## Selection by band gap within a set of crystals that contain nitrogen

Among 11 crystals that contain nitrogen, which one has a band gap of 0.91 eV? The tolerance is 0.09 eV. Candidates are calculated one after another with LDA in GPAW 26.7.0. The crystal structures were relaxed beforehand with PBE. The following table gives the mean atomic mass of all candidates. These values were available before the search.

<table>
<tr><th>candidate</th><th>structure</th><th>mean atomic mass (u)</th></tr>
<tr><td>ZrHfTaN3</td><td>P2_1/m</td><td>82</td></tr>
<tr><td>AlIn5N6</td><td>P31m</td><td>57</td></tr>
<tr><td>YAlGaN3</td><td>P3m1</td><td>38</td></tr>
<tr><td>ZrTiN2</td><td>P4/mmm</td><td>42</td></tr>
<tr><td>Ga3InAsN3</td><td>P3m1</td><td>55</td></tr>
<tr><td>AlGa2N3</td><td>P3m1</td><td>35</td></tr>
<tr><td>ZnGeN2</td><td>Pna2_1</td><td>42</td></tr>
<tr><td>NbMoN2</td><td>P-6m2</td><td>54</td></tr>
<tr><td>AlGaB2N4</td><td>Pm</td><td>22</td></tr>
<tr><td>Ca3SbN</td><td>Pm-3m</td><td>51</td></tr>
<tr><td>AlB5Sb3N3</td><td>Pm</td><td>41</td></tr>
</table>

Earlier results for crystals that contain nitrogen show that those with a higher mean atomic mass mostly have a smaller band gap. This trend guides the choice of candidates.

1. First, NbMoN2 is calculated. The result is 0.00 eV.
2. The target is higher than this result. A candidate with a lower mean atomic mass is therefore chosen. ZrTiN2, at 42 u, gives 0.00 eV.
3. The value is below the target. The next candidate needs a lower mean atomic mass. AlGa2N3 has 35 u and gives 2.32 eV.
4. The target is estimated at a mean atomic mass of about 39 u by a straight line through the last two points, and YAlGaN3, with 38 u, is the closest remaining choice. It gives 0.95 eV.

This crystal meets the requirement. The search ends after four runs.